## Which of the crystals of space group P-3m1 has the wanted minimum direct gap

Among 9 crystals of space group P-3m1, we look for a minimum direct gap of 1.02 eV within 0.04 eV. Candidates are run one after another, with r2SCAN+rVV10 in VASP. The structures were relaxed beforehand with rVV10.

For all candidates, the mean atomic mass is known in advance:

| candidate | mean atomic mass (u) |
|---|---|
| MoTeSe | 101 |
| ZrSn3S8 | 59 |
| WMoS4 | 68 |
| WMoSe4 | 99 |
| Ge2As2Te5 | 104 |
| Y2Ge2Te5 | 107 |
| AlGaBN3 | 25 |
| ZrSn3Se8 | 90 |
| Sc2Ge2Te5 | 97 |

In crystals of space group P-3m1, a smaller minimum direct gap mostly goes with a higher mean atomic mass, according to earlier results. This guides the search. First candidate: ZrSn3S8, with 1.76 eV. Above target. Y2Ge2Te5 has a higher mean atomic mass, 107 u, and gives 1.03 eV. The result meets the target of 1.02 eV, so this is our crystal.